This search runs through 13 crystals that contain lead, one MS2 calculation in VASP at a time, until a minimum direct gap of 0.74 eV, within 0.08 eV, turns up. The structures come from an earlier relaxation with PBE.

The mean atomic mass of every candidate is already known, as the table below lists.

| candidate | structure | mean atomic mass (u) |
|---|---|---|
| Pb4SeS3 | R-3m | 125 |
| PbZrO3 | Amm2 | 69 |
| Pb7SeS6 | R3m | 123 |
| SnPbO3 | I4/m | 75 |
| MgPbSeS | Pmm2 | 86 |
| SnPbO3 | cubic perovskite | 75 |
| LaTaPb2O6 | R3 | 83 |
| Mg2Pb4SeS5 | P3m1 | 93 |
| TiPbSe3 | Amm2 | 98 |
| Cu2PbO2 | I4_1/amd | 73 |
| TiSnPb2O6 | Amm2 | 68 |
| ZnPbSeS | Pmm2 | 96 |
| Pb5Te2SeS2 | I4mm | 143 |

Earlier results for crystals that contain lead show that those with a higher mean atomic mass mostly have a smaller minimum direct gap. This trend guides the choice of candidates. For TiPbSe3, the first candidate, the calculation returns 0.84 eV. That is too high, so we pick a crystal with a higher mean atomic mass: Pb7SeS6, with 123 u. It gives 1.42 eV. The result for Pb7SeS6 moves away from the target, against the rule of thumb, so the mean atomic mass is not all that counts. The search continues. Since the value lies above the target, we choose Pb5Te2SeS2 for its higher mean atomic mass, 143 u. Its result is 0.70 eV. With that, the search finds its crystal and ends.